Here we search for the strain along [010] under uniaxial stress that brings the minimum direct gap of SiGeSn2O8 (Cmmm) to 3.330 eV, to within 0.007 eV. Each trial is a calculation with HSE06@PBE in GPAW 26.7.0. The structures used here were not relaxed with the same method but had been relaxed beforehand with PBEsol. Only -0.75, 0, +0.75 and +1.5 % are available as settings for the runs, and any answer must be chosen from among them.

To get started, we calculate at +1.5 % and obtain 3.187 eV. Since the first run sat at the edge of the available settings and its value was too low, all remaining candidates lie on one side. Of these, 0 % comes next, and it gives 3.282 eV. Using a straight line through the last two points, we estimate that the target lies at about -0.76 %. The run at -0.75 %, the nearest available setting, yields 3.329 eV. This is close enough to 3.330 eV to count as a match, so no further runs are needed. In total we made three runs.